### Selecting from sheets that contain sulfur by electron affinity

Which of 12 sheets that contain sulfur has an electron affinity of 4.19 eV, within 0.06 eV? We answer this one candidate at a time. Each calculation uses optB88-vdW in SIESTA. All structures had been relaxed with PBE+D3(BJ) before this step. The band gaps below are taken from earlier calculations, one per candidate.

| candidate | form | band gap (eV) |
|---|---|---|
| HfS3 | single layer | 1.1 |
| ZrSnS4 | single layer | 0.2 |
| WSeS | 4 layers | 0.9 |
| In2SeS | single layer | 1.8 |
| Ga2SeS | 2 layers | 1.8 |
| SnS2 | 2 layers | 1.4 |
| GaS | 2 layers | 2.2 |
| Zr3HfS8 | 2 layers | 1.0 |
| MoSeS | single layer | 1.6 |
| Pt2Se3S | single layer | 0.2 |
| WMo2S6 | single layer | 1.7 |
| SnP2S6 | 2 layers | 1.2 |

The choice rests on earlier results for sheets that contain sulfur. There, a larger band gap mostly comes with a smaller electron affinity.

First candidate: Pt2Se3S, with an electron affinity of 4.72 eV. This is too high. So a crystal with a larger band gap comes next. That is WSeS, with a band gap of 0.9 eV. It gives 4.45 eV. Draw a straight line through the last two points. It meets the target near a band gap of 1.6 eV. MoSeS is closest, at 1.6 eV, and yields 4.19 eV. This matches the target of 4.19 eV. The crystal sought is found after three runs.